**Tuning the strain normal to the plane of NbCoRu (Imma) by biaxial strain in the (100) plane**

The task is to find the biaxial strain in the (100) plane that brings the strain normal to the plane of NbCoRu (Imma) to -1.000 % within 0.200 %. To this end, calculations were performed with PBEsol in the unnamed plane-wave code. It should be noted that results can be obtained only at -2, -1, +1 and +2 %.

The initial run was made at -2 % and produced 1.841 %. The value obtained so far is too high. Since a crystal that is stretched in a plane usually gets thinner across it, the next run was made at -1 %, which gives 0.906 %. A linear estimate from the last two results places the target at about +1.0 %. The run was made at +1 %, the closest setting available, and yielded -0.872 %. The target of -1.000 % is thus reached at +1 %, where the value is -0.872 %.